Goal: find, among 13 crystals of space group Imm2, one with a maximum zone-centre phonon frequency without LO shift of 213.83 cm⁻¹ (±20.00 cm⁻¹). Each candidate is calculated in turn with PET-OMat-S in UPET. Earlier calculations give the bulk modulus of each candidate:

| candidate | bulk modulus (GPa) |
|---|---|
| Ta3NbN4 | 337.0 |
| Al4InSb5 | 45.2 |
| Ga2In3Sb3As2 | 43.5 |
| AlGa4Sb5 | 46.5 |
| Al3AsPN | 94.6 |
| Ge9C | 65.3 |
| TaVP2 | 177.4 |
| Al2In3Sb3As2 | 46.1 |
| InB2Sb3 | 66.5 |
| Mg4CdSe4S | 46.5 |
| NiPtMo | 244.2 |
| Ga2InSbN2 | 77.0 |
| MnZnCdS3 | 59.7 |

Going by past results for crystals of space group Imm2, those with a higher bulk modulus mostly show a higher maximum zone-centre phonon frequency without LO shift, and the candidate is chosen accordingly. Starting with AlGa4Sb5: 307.74 cm⁻¹. Since the value is too high, the next candidate is Ga2In3Sb3As2, whose bulk modulus is lower (43.5 GPa). Result: 212.08 cm⁻¹. Ga2In3Sb3As2 meets the target with 212.08 cm⁻¹, against 213.83 cm⁻¹, after two runs.